# Among crystals that contain cadmium: which crystal has the formation energy we need

The task: among 11 crystals that contain cadmium, find one whose formation energy is -0.51 eV/atom, within 0.02 eV/atom. We run PBEsol in GPAW for one crystal at a time.

We already know the mean nearest-neighbour distance of each candidate from earlier calculations:

```
candidate	mean nearest-neighbour distance (Å)
Zn3Cd2HgS6 (P3m1)	2.38
Cd2Pb2Te3Se (P3m1)	2.86
Y4Cd3Hg (Im-3m)	3.19
CdSnS2 (R-3m)	2.76
BeCd5Se6 (P-3m1)	2.73
CdCu2SnS4 (I-42m)	2.34
Al2CdTe4 (I-4)	2.66
CdPt7 (Fm-3m)	2.79
Mn3Cd2Re3Ge4 (Cmmm)	2.55
ZnCdSeS (I2_12_12_1)	2.41
Mg2Zn3CdSe6 (P3m1)	2.48
```

Earlier results give us a rule of thumb for crystals that contain cadmium. When the mean nearest-neighbour distance is larger, the formation energy is mostly higher too. This guides which candidate we try.

The first candidate is Mg2Zn3CdSe6. Its formation energy comes out as -0.81 eV/atom. That is too low. So next we pick a crystal with a larger mean nearest-neighbour distance: CdSnS2, at 2.76 Å. It gives -0.50 eV/atom. So the search ends here, after two runs. This is the crystal we wanted.